We now ask at which biaxial strain in the (001) plane the minimum optical phonon frequency of AlBN2 (P-4m2) reaches 420.69 cm⁻¹, to within 0.50 cm⁻¹, and we answer this with calculations using LDA in Quantum ESPRESSO. In answering this, we are restricted to the settings at which a run can be made, namely -3.6, -2.4, -1.2 and 0 %.

We begin at 0 %, where the calculation yields 431.15 cm⁻¹. The first run was made at one end of the range of settings, and its value came out too high. Only settings on one side of it are left to try, so we turn next to -1.2 %, which gives 428.10 cm⁻¹. The straight line through the two most recent runs crosses the target at about -4.1 %. Taking the closest available setting, -3.6 %, we find 420.38 cm⁻¹. Since this is within the tolerance of the target, the search ends at this point.